### CaZn2 (Imma): setting the density through the choice of pressure

The question is at which pressure the density of CaZn2 (Imma) reaches 4.862 g/cm³, within 0.010 g/cm³. I approached it with PET-MAD-S 1.6 calculations in UPET 0.3.1. The available settings are limited to 0, 1, 2 and 3 GPa, so the answer has to be taken from among these.

At 0 GPa, the calculation gives 4.603 g/cm³.
At this point the result is too low. It is known that pressure raises the density, so the search moves to 2 GPa. This gives 4.784 g/cm³.
Drawing a straight line through the two most recent points puts the target near 2.9 GPa, so the next run is at 3 GPa, the closest setting available, and it yields 4.867 g/cm³.
With the result inside the tolerance, the search stops at this point.